How the biaxial strain in the (0001) plane sets the volume per atom of Sc4Al3N7 (R-3m)

The aim here is to find the biaxial strain in the (0001) plane at which Sc4Al3N7 (R-3m) has a volume per atom of 9.823 Å³, give or take 0.030 Å³, using calculations with MACE-MPA-0+D3(BJ) in MACE 0.3.16. Any answer has to come from a short list, since runs are available at -2, -1, 0, +1 and +2 % and nowhere in between.

We begin at 0 %, which yields 9.966 Å³. Because stretching a crystal usually gives it more volume, a value that is too high points towards -2 %. Running that setting yields 9.646 Å³. The linear estimate from the two latest runs is about -0.9 %. Running at -1 %, the nearest possible setting, gives 9.805 Å³. That is within the tolerance, so the search stops here.